Among 8 crystals that contain gallium, we seek one whose volume per atom equals 12.08 Å³ within 0.20 Å³, evaluating the candidates one after another with PBE in VASP 6.6.1.

The table below gives the known mean atomic mass of each candidate.

```
candidate,structure,mean atomic mass (u)
Y6GaInN8,C2/m,51.9
Zr3Ga2Co6,Im-3m,69.7
VGaPb2O6,P4/mmm,63.1
AlGa5Bi6,Cm,135.8
AlGaIn2N4,Pmm2,47.8
GaCu2,I4/mmm,65.6
Er4Ga12Ni,Im-3m,92.0
GaCu,P4/mmm,66.6
```

Among crystals that contain gallium, a higher mean atomic mass has mostly gone with a larger volume per atom in earlier results, which helped direct the search. We begin with GaCu2, which gives 13.18 Å³. To bring the result down, we choose a crystal with a lower mean atomic mass, VGaPb2O6 at 63.1 u, which gives 12.13 Å³. This is the crystal that was sought, and the search ends here.